What we set out to find was the share of Ti replaced by Sn that brought the mean nearest-neighbour distance of TiO2 (P6_222) to 1.835 Å within 0.008 Å, using PBEsol calculations in GPAW. Only the settings 0, 33.3, 66.7 and 100 % are admissible for the calculations.

The first run, at 100 %, gave 1.929 Å. That first run, at the outermost setting, gave a value that was too high. Nothing lay past it, so we went the other way to 66.7 %, and the result was 1.860 Å. Since the last step had not gone far enough, we went on past it to 33.3 %. That gave 1.819 Å. So the search ended without a setting that hit 1.835 Å. The results for 33.3 % and 66.7 % sat on either side of it, and no setting lay between those two. Neither was within the tolerance. The nearer was 33.3 %, giving 1.819 Å. By linear interpolation the target would have been reached at about 46 %.